Looking for the right Debye temperature among crystals of space group P2/m

We're looking among 12 crystals of space group P2/m for one with a Debye temperature of 867 K, to within 20 K. We work through them one by one, using PBE in VASP 6.6.1.

For each candidate, the volume per atom is already known from earlier calculations, as shown in the table.

```
candidate  volume per atom (Å³)
CrFeB8                    7.287
Sc2AlGaN4                10.330
InCu2BiO4                15.941
RuOsAs4                  17.308
Sc2AlInN4                11.201
Ca4SnPbO8                13.898
NaLiSc2F8                12.127
YSc2InN4                 12.723
GaInCu2O4                12.825
TaWMo2                   16.428
Si3SnO8                   9.095
Si2GeSnO8                 9.527
```

Here's a helpful pattern: among crystals of space group P2/m, the volume per atom and the Debye temperature tend to move in opposite directions. A larger volume per atom mostly means a lower Debye temperature.

Starting with YSc2InN4, the result is 637 K. Too low. Next is Sc2AlGaN4, whose volume per atom is smaller at 10.330 Å³, and it gives 752 K. A straight line through the last two results puts the target at a volume per atom of about 7.937 Å³. The closest remaining candidate is CrFeB8, at 7.287 Å³, and it gives 1238 K. A linear estimate from the last two runs points to a volume per atom of around 9.610 Å³. So next is Si2GeSnO8, at 9.527 Å³, and the result is 784 K. From a straight line through the last two results, the target sits at about 9.117 Å³ in volume per atom. Nearest of the remaining candidates is Si3SnO8 (9.095 Å³), which gives 872 K. That matches the target of 867 K within the tolerance, so this crystal is the one we wanted.